Here the aim is to find, among 12 crystals that contain indium, one with a band gap of 1.0 eV, within 0.1 eV. The calculations use PBEsol in SIESTA 5.4.2 and cover one candidate at a time. The geometry of each crystal was relaxed beforehand, using r2SCAN. The mean atomic mass is already known for all candidates. It is given in the table below.

```json
[
  {"candidate": "Sc2GaInN4 (Cm)", "mean atomic mass (u)": 41.31},
  {"candidate": "Cr2In (I4/mmm)", "mean atomic mass (u)": 72.94},
  {"candidate": "ScAlGaIn3N6 (Cm)", "mean atomic mass (u)": 47.51},
  {"candidate": "InAuSnO4 (Pmc2_1)", "mean atomic mass (u)": 70.64},
  {"candidate": "In8AgAu (C222)", "mean atomic mass (u)": 122.34},
  {"candidate": "YAlGaInO6 (R3)", "mean atomic mass (u)": 39.64},
  {"candidate": "Rb2InAgCl6 (Fm-3m)", "mean atomic mass (u)": 60.63},
  {"candidate": "ScGaIn2O6 (P-6m2)", "mean atomic mass (u)": 44.03},
  {"candidate": "ScIn3C3 (P6_3/mmc)", "mean atomic mass (u)": 60.78},
  {"candidate": "Ga6InN7 (R3m)", "mean atomic mass (u)": 45.09},
  {"candidate": "In2GeTe2S2 (Imm2)", "mean atomic mass (u)": 88.80},
  {"candidate": "In3SbAsP (Cm)", "mean atomic mass (u)": 95.35}
]
```

Earlier results for crystals that contain indium show that those with a higher mean atomic mass mostly have a smaller band gap. This guides the choice.

1. The first calculation is for ScIn3C3. Its band gap is 0.5 eV.
2. This is too low. So the next candidate should have a lower mean atomic mass. It is ScAlGaIn3N6, with a mean atomic mass of 47.51 u. It gives 1.1 eV.

This crystal fits. Two runs were made in all.